The goal was to identify which of 9 crystals that contain germanium has an effective electron mass of 0.77 mₑ to within 0.02 mₑ. For this purpose, the effective electron mass was calculated with RPBE in VASP 6.6.1, one candidate after another. Prior to these calculations, the crystal structures were relaxed with PBE.

Values of the band gap for all candidates are available from earlier calculations and are listed below.

| candidate | structure | band gap (eV) |
|---|---|---|
| SiGeO4 | P2_1 | 4.385 |
| Ge2SnN4 | I-42d | 0.851 |
| Mg4Ti2SiGeO12 | R3 | 3.273 |
| Li2Be2GeS | P4mm | 0.487 |
| ZrHfGe2O8 | I-4m2 | 4.059 |
| ZrHfSiGeO8 | I-4m2 | 4.662 |
| HfGeO4 | P-4m2 | 0.974 |
| SiGe5N8 | R-3m | 2.111 |
| SiGe4SnN8 | I-4 | 1.461 |

Earlier results for crystals that contain germanium link a larger band gap to a larger effective electron mass in most cases, and this tendency served as a guide in choosing among them.

We began with ZrHfGe2O8, for which the calculation yields 0.49 mₑ. The value falls short of the target, and we therefore selected ZrHfSiGeO8, whose band gap of 4.662 eV is larger. Its calculation gives 0.77 mₑ. Its value matches the target of 0.77 mₑ within the tolerance, so this is the crystal that was sought.